The volume per atom of Si3SnO8 (Immm) depends on the biaxial strain in the (010) plane. The setting at which it reaches 8.533 Å³, within 0.040 Å³, is located here by calculations with PBEsol in Quantum ESPRESSO 7.5. It should be understood that results can be obtained solely at -3, -1.5, 0, +1.5 and +3 %.

Starting at 0 %, one obtains 8.932 Å³. The next run uses -3 % and gives 8.514 Å³. This setting was chosen because the value so far was too high, and stretching a crystal usually gives it more volume.

The deviation from the target is within the tolerance, and the search ends here. Interpolated between the runs, the exact target of 8.533 Å³ lies at approximately -2.86 %.